The aim is to find the share of Al replaced by Sc that brings the mean nearest-neighbour distance of Al3GaO6 (R3) to 1.9254 Å, with a tolerance of 0.0070 Å. Runs were done with PBE in VASP 6.6.1. Only a fixed set of settings can be used for the runs, namely 0, 33.3, 66.7 and 100 %.

The first run, at 0 %, gives 1.8868 Å. A result that is too low at the edge of the range leaves only one direction open. Accordingly, 66.7 % was chosen next, giving 1.9545 Å.

A linear estimate from the last two runs puts the target at about 38 %. The closest setting available, 33.3 %, was used and gives 1.9283 Å. With this, the tolerance is satisfied and the search was stopped.